## ZrTi2Si2Ge (Cmmm): finding the pressure that gives a target lattice parameter c

We sought the pressure at which the lattice parameter c of ZrTi2Si2Ge (Cmmm) reaches 11.1906 Å, within 0.0090 Å. The lattice parameter c was calculated with PBEsol in GPAW. Only 0, 5, 10 and 15 GPa are available as settings for the runs.

Starting at 0 GPa, we obtain 11.3642 Å. The current result is too high. Because pressure usually shortens the lattice parameters, the search moved to 5 GPa, which gave 11.3121 Å.

A straight line through the last two runs points to about 16.7 GPa. The run at 15 GPa, the nearest setting, gives 11.1929 Å. The target was 11.1906 Å, and this result is within the tolerance. The search ended after three runs.

Each run from the steps above is given in the table below, in the order performed.

| pressure (GPa) | c (Å) |
|---|---|
| 0 | 11.3642 |
| 5 | 11.3121 |
| 15 | 11.1929 |